At what pressure does the mean nearest-neighbour distance of CuSn3 (C2/m) come to 2.737 Å, to within 0.003 Å? I looked for it with PBEsol, run in VASP 6.6.1. The settings available to me are 0, 2, 4 and 6 GPa, and nothing in between.

The first run, at 0 GPa, gives 2.780 Å. Right now the value is too high. Since pressure usually brings the atoms closer together, I moved to 4 GPa. The value there is 2.739 Å. That is within the tolerance, so the search stops here.